The question is at which biaxial strain in the (100) plane the effective hole mass of ZrO2 (Pca2_1) reaches 1.72 mₑ, within 0.01 mₑ. I approached it with LDA calculations in CP2K 2026.2. The crystal structures had been relaxed with PBEsol before these calculations. Please keep in mind that only -1, 0, +1 and +2 % can be computed. Intermediate settings are not accessible.

At 0 %, the calculation gives 1.79 mₑ.
Because the result is too high and the trend is not yet known, I ran a second calculation at +2 %. The result was 1.72 mₑ.
With the result inside the tolerance, the search stops at this point.